Which of these 12 crystals that contain magnesium has a band gap of 4.9 eV, give or take 0.2 eV? We go through them one by one, computing the band gap with PBE+D3 in Quantum ESPRESSO 7.5. The crystal structures were relaxed beforehand with PBEsol, and these calculations start from those structures.

The table below gives the mean atomic mass, which we already have for each candidate.

| candidate | mean atomic mass (u) |
|---|---|
| MgTe (wurtzite) | 76.0 |
| Mg3P2 (P-3m1) | 27.0 |
| LaMg3 (Fm-3m) | 53.0 |
| Na2Mg2SeC (Pmm2) | 30.9 |
| MgO (wurtzite) | 20.2 |
| Mg2SiO4 (P-3m1) | 20.1 |
| Mg2TeS (P3m1) | 52.1 |
| Mg3Cd2Te2Se3 (R3m) | 79.0 |
| Mg2GeSnN4 (Pc) | 37.0 |
| MgHg2Te3 (P3m1) | 134.7 |
| MgAl2O4 (spinel) | 20.3 |
| MgCd2SeS2 (P3m1) | 65.4 |

Earlier results for crystals that contain magnesium show that a higher mean atomic mass mostly goes with a smaller band gap, and we use that to pick the next candidate.

1. We start with Mg2GeSnN4, and its band gap comes out as 1.9 eV.
2. The value is too low. The next choice is therefore Mg2SiO4, which has a lower mean atomic mass of 20.1 u, and its result is 4.8 eV.

So this is the crystal we were looking for.